Using PBE+D3(BJ) in VASP, I calculate the band gap of one candidate at a time until one of 15 crystals that contain germanium reaches 2.7 eV, within 0.1 eV. Before these calculations, I relaxed the crystal structures with PBEsol.

The table below gives the mean atomic mass of each candidate, which is known in advance.

```
candidate             mean atomic mass (u)
SiGeN2O (P2_1)                        28.9
BeGeAs2 (R3m)                         57.9
MgGeO3 (Cm)                           29.0
GeSnSeS3 (P1)                         61.1
Cd2SiGeN4 (P3m1)                      47.7
GeSeS (Cc)                            61.2
ZnCu2GeSe4 (I-4)                      72.6
La3Ge7 (Cmmm)                         92.5
Na2GeO2 (P2_12_12_1)                  30.1
GeSnO4 (P2_1/c)                       42.6
SrCu2Ge2 (I4/mmm)                     72.0
Rb3Ge3I6BrCl2 (Cm)                    92.4
SiGe4SnN8 (Pm)                        39.2
Li2ZnGe (F-43m)                       38.0
Si3Ge3N8 (Pm)                         29.6
```

For crystals that contain germanium, earlier results suggest that the band gap is mostly smaller where the mean atomic mass is higher. I let this guide the search.

I begin the search with Rb3Ge3I6BrCl2 and obtain a band gap of 0.5 eV. The value falls short of the target, so I move to BeGeAs2, whose mean atomic mass of 57.9 u is lower. The calculation gives 0.0 eV. For BeGeAs2 the result went against the rule of thumb and away from the target. This tells me that more than the mean atomic mass matters, and I go on with the search. To bring the value up, I go to a crystal with a lower mean atomic mass: SiGeN2O (28.9 u). It gives 3.7 eV. From the last two results, a straight line suggests a mean atomic mass near 36.7 u. I take Li2ZnGe, the nearest of those left at 38.0 u, and obtain 0.0 eV. The linear estimate from the last two results is a mean atomic mass of about 31.4 u. Among the remaining crystals, Na2GeO2 with 30.1 u is nearest, and its result is 2.7 eV. With this crystal I have found the one with 2.7 eV, after five runs in all.